Here we search for the biaxial strain in the (010) plane that brings the density of CoNi4Si10 (Immm) to 4.919 g/cm³, to within 0.006 g/cm³. Each trial is a calculation with PBEsol in the unnamed code. Only -1, 0, +1 and +2 % are available as settings for the runs, and any answer must be chosen from among them.

A first run at 0 % gives us 4.952 g/cm³. Since the result so far is too high and since stretching a crystal usually lowers its density, the sensible next step is +2 %. Running it gives 4.878 g/cm³. If we draw a straight line through the two most recent results, it meets the target near +0.9 %. We therefore run at +1 %, the closest available setting, and get 4.915 g/cm³. That result is close enough to the target, 4.919 g/cm³, and the search ends after three runs.